At which biaxial strain in the (001) plane does the mean nearest-neighbour distance of Cu2ZnSnSe4 (I-4) reach 2.4266 Å, within 0.0007 Å? Calculations with r2SCAN in VASP are used to answer this. Calculations are available at -2.25, -1.5, -0.75 and 0 % and at no other settings.

We begin at 0 %, where the calculation yields 2.4407 Å. The value so far is too high. Since stretching a crystal usually moves its atoms apart, the next setting is -0.75 %, which gives 2.4357 Å. The linear estimate from the last two runs is about -2.12 %, and the nearest available setting, -2.25 %, yields 2.4264 Å. The target of 2.4266 Å is thereby met within the tolerance, after three runs in all.